## A target band gap among crystals of space group R3m

Target: a band gap of 1.5 eV, within 0.1 eV, among 9 crystals of space group R3m. Candidates were calculated one by one with HSE06 in VASP. All structures were relaxed with PBE before these calculations.

Each candidate's mean atomic mass, already known, is given below.

| candidate | mean atomic mass (u) |
|---|---|
| Al4InP5 | 38 |
| ScAlSb2 | 79 |
| AlInO3 | 38 |
| AlAuAsBr | 95 |
| GeTe | 100 |
| AlInSbAs | 85 |
| In2TeC | 92 |
| MnCdS2 | 58 |
| K2TiWO6 | 41 |

Earlier results for crystals of space group R3m suggest that the band gap is mostly smaller where the mean atomic mass is higher, and the search uses this as a guide. Starting with GeTe, we obtain 0.8 eV. That is too low, so next is a crystal with a lower mean atomic mass: AlInSbAs, at 85 u. It gives 0.6 eV. For AlInSbAs the value went the wrong way despite the rule of thumb, which shows that the mean atomic mass does not decide everything. We carried on. Since the value falls short, we chose MnCdS2, with a lower mean atomic mass of 58 u, and obtained 1.9 eV. Too high. A higher mean atomic mass should help, so ScAlSb2 (79 u) comes next, giving 1.5 eV. That identifies the crystal sought, and no further candidates are needed.